For GaAs (zinc blende), the biaxial strain in the (110) plane is sought at which the maximum zone-centre phonon frequency without LO shift equals 240 cm⁻¹ within 1 cm⁻¹. All runs use MACE-MPA-0 in MACE. Of all possible settings, only -2, -1, 0, +1 and +2 % are covered by calculations.

At 0 %, the starting point, the result is 247 cm⁻¹. The result exceeds the target. To find the direction, a second run follows at -2 % and yields 258 cm⁻¹. Drawing a straight line through the two latest results puts the target near +1.3 %. At +1 %, the nearest setting, the result is 244 cm⁻¹. The last two runs, joined by a straight line, point to roughly +1.9 %. +2 % is the closest setting available and yields 240 cm⁻¹. Here the result is close enough to 240 cm⁻¹ to fall within the tolerance, which ends the search.

In the table that follows, each run is given in the order it was carried out.

| strain (%) | max. phonon at Γ, no LO shift (cm⁻¹) |
|---|---|
| 0 | 247 |
| -2 | 258 |
| 1 | 244 |
| 2 | 240 |